For Sn7C (P-43m), we look for the biaxial strain in the (001) plane that brings the minimum optical phonon frequency to 23 cm⁻¹, within 1 cm⁻¹. Each run uses PET-OMat-S in UPET. We can only run calculations at -4.5, -3, -1.5 and 0 %, so those are the settings we have to work with.

We start at 0 % and get 41 cm⁻¹. Starting at an end of the range, we get a value that is too high. That leaves one direction to search in. −1.5 % comes next and gives 36 cm⁻¹.

The linear estimate from the last two runs puts the target at about −5.4 %. So we go to −4.5 %, the nearest setting we have, which gives 23 cm⁻¹. We are within the tolerance now, so we can stop. In total it takes three runs.